Solving for biaxial strain in the (001) plane: the band gap of InHF2 (P4/mmm)

Which biaxial strain in the (001) plane yields a band gap of 1.05 eV (within 0.01 eV) for InHF2 (P4/mmm)? We answer with PBE calculations in VASP 6.6.1. The set of possible settings consists of -1.5, 0, +1.5 and +3 % and nothing in between.

The first run, at 0 %, gives 0.96 eV. This falls short of the target, and one point cannot tell the direction. A second run at +1.5 % gives 0.87 eV. The linear estimate from the last two runs points to about -1.5 %. We run at -1.5 %, the closest available setting, and obtain 1.05 eV. This matches the target 1.05 eV within the tolerance, so no further run is needed. The search uses three runs.